For Ta2O5 (Pbam), the share of Ta replaced by Nb is varied until the density comes to 5.1 g/cm³ within 0.1 g/cm³, with each run calculated by PBE in VASP 6.6.1. Runs are possible only at the following settings: 0, 25, 50, 75 and 100 %.

A first run at 100 % comes out at 3.6 g/cm³. Too low at the extreme setting means the remaining settings are all on one side. The next run uses 50 % and returns 4.7 g/cm³. Following a linear estimate from the last two results, the target lies near 32 %, so the next run is at 25 %. It gives 5.3 g/cm³. No available setting gives a result within the tolerance. The target 5.1 g/cm³ falls between the results for 25 % and 50 %, two neighbours, and 25 % comes closest at 5.3 g/cm³. Interpolating in a straight line gives about 33 %.

For reference, all runs carried out so far are collected here in the order they were made.

| share replaced (%) | density (g/cm³) |
|---|---|
| 100 | 3.6 |
| 50 | 4.7 |
| 25 | 5.3 |